Choice of share of Ag replaced by Pd for a target bulk modulus in Ag (fcc)

For Ag (fcc), the bulk modulus is to be brought to 112.0 GPa, within 3.0 GPa, by choice of share of Ag replaced by Pd. Each run is a calculation with EAM in LAMMPS. Admissible settings: 0, 25, 50, 75 and 100 %. No intermediate values can be computed.

At 0 %, the first run yields 104.1 GPa. The first run used a setting at one end of the range, and its value was too low. Only settings on one side remain, so the next run uses 50 %. It gives 145.0 GPa.

Target bracketed by 0 % and 50 %. Next run at 25 %: 112.0 GPa. The tolerance is met, so no further run is needed.

For reference, the runs are tabulated here in the order in which they were carried out.

\begin{tabular}{lr}
\hline
share replaced (\%) & bulk modulus (GPa) \\
\hline
0 & 104.1 \\
50 & 145.0 \\
25 & 112.0 \\
\hline
\end{tabular}